Our question is simple to state: what strain along [0001] under uniaxial stress brings the density of Th2Sn3Bi3 (R-3m) to 10.590 g/cm³, to within 0.010 g/cm³? Calculations with r2SCAN in VASP will tell us. Runs are available at -3, -1.5, 0, +1.5 and +3 % and at no other settings.

Starting at +3 %, the calculation returns 10.371 g/cm³. The result is too low, and stretching a crystal usually lowers its density. Following that, we choose +1.5 % for the next run and obtain 10.435 g/cm³.

Drawing a straight line through the last two results, we expect the target near −2.1 %. We run at −1.5 %, the closest setting we can use, and get 10.545 g/cm³. From a linear estimate through the last two runs we get about −2.7 %, so we run at the nearest available setting, −3 %. It gives 10.592 g/cm³. This result is close enough to the target, so the search stops after four runs.